**Finding a wanted minimum direct gap among crystals of three elements**

The question is which of 14 crystals of three elements has a minimum direct gap of 7.600 eV, within 0.100 eV. I calculated the minimum direct gap for one candidate at a time, with LAK in VASP. The geometries come from an earlier relaxation with PBEsol. That is not the method behind the values here. The candidates and their known mean atomic mass:

| candidate | structure | mean atomic mass (u) |
|---|---|---|
| GaInN2 | P-4m2 | 53.1 |
| Zn5SeS4 | R3m | 53.4 |
| LiNbO3 | C2/c | 29.6 |
| Li2ZrF6 | P-31m | 24.3 |
| NbAlO4 | Pmn2_1 | 30.6 |
| ScGaO3 | P6_3/mmc | 32.5 |
| MgCd2S3 | Immm | 57.6 |
| GaBiS3 | P2_1/m | 75.0 |
| SiGe4Sn3 | P-43m | 84.3 |
| Al3BiAs2 | I-4m2 | 73.3 |
| HfTi3O8 | C222 | 37.5 |
| Pb2TeSe | R-3m | 155.2 |
| Sc2AlN3 | Imm2 | 26.5 |
| GaInSe2 | I222 | 85.6 |

Among crystals of three elements, a higher mean atomic mass mostly goes with a smaller minimum direct gap. That is what earlier results show. It guided my choice here.

1. I started with NbAlO4, which gives 3.167 eV.
2. The result is below the target. I moved to a crystal with a lower mean atomic mass, Li2ZrF6 with 24.3 u. It comes out at 7.628 eV.

This is the one. The search among the crystals stops here.